The task is to find the biaxial strain in the (001) plane at which ZrHf4C2N3 (Imm2) has a strain normal to the plane of 1.33 %, to within 0.20 %. The calculations use PBE in VASP 6.6.1. We can only run the calculation at the following settings: -3, -1.5, +1.5 and +3 %.

We start at +3 % and obtain -1.53 %.

The value so far is too low. Since a crystal that is stretched in a plane usually gets thinner across it, the next run uses -1.5 %, which gives 0.91 %.

We moved in the right direction, just not far enough. The next run, at -3 %, gives 1.91 %.

Between -3 % and -1.5 % there is no further setting to try, and neither of them comes within the tolerance of the target, even though 1.33 % lies between their results. The closer one is -1.5 %, giving 0.91 %. Drawing a straight line between the two results, the target is reached at about -2.1 %.